**Crystals that contain selenium: screening by effective hole mass**

Among 14 crystals that contain selenium, one with an effective hole mass of 0.140 mₑ within 0.020 mₑ is sought. LDA calculations in CP2K 2026.2 treat one candidate at a time.

Earlier calculations provide the minimum direct gap for all candidates, as shown here.

| candidate | structure | minimum direct gap (eV) |
|---|---|---|
| Mg3Zn5Te6Se2 | R3m | 0.8 |
| Zn3Hg2SeS4 | Imm2 | 0.4 |
| Sc2Se3 | R-3m | 1.7 |
| Sb2Se3 | Pnma | 0.7 |
| Zn4Te3Se | P-43m | 1.1 |
| CaZnSeS | R3m | 1.6 |
| Zn3Cd3SeS5 | P3m1 | 1.0 |
| Mg6ZnGeSe8 | C2/m | 1.3 |
| Mg5ZnSe6 | R3 | 2.1 |
| Al2TeSe | P6_3mc | 1.2 |
| KInSe2 | I4/mcm | 1.7 |
| Ga6In2TeSe7 | P3m1 | 0.4 |
| Sn4SeS7 | Cm | 1.0 |
| GaSe | P-6m2 | 0.7 |

The candidates are crystals that contain selenium. Earlier results for crystals that contain selenium indicate that a larger minimum direct gap mostly comes with a larger effective hole mass, and this guides which candidate is tried.

1. A first calculation for CaZnSeS yields 0.490 mₑ.
2. Above target, so a smaller minimum direct gap is needed. Sb2Se3, at 0.7 eV, gives 0.363 mₑ.
3. The result exceeds the target. Next is Zn3Hg2SeS4, whose minimum direct gap is smaller at 0.4 eV, and it gives 0.154 mₑ.

This crystal is the one sought, and the search ends after three runs.